For BAs (zinc blende), the volume per atom is varied until the band gap is within 0.01 eV of 1.22 eV. The runs use RPBE+D4 in the unnamed plane-wave code. No runs can be made at settings other than 12.808, 13.081, 13.354, 13.626 and 14.444 Å³.

At 14.444 Å³, the first calculation gives 1.28 eV.

The first run used the setting at one end of the range. Its value was too high. Only settings on one side are left, so 13.626 Å³ is next. It gives 1.22 eV. This run is within the tolerance. No further settings are tried.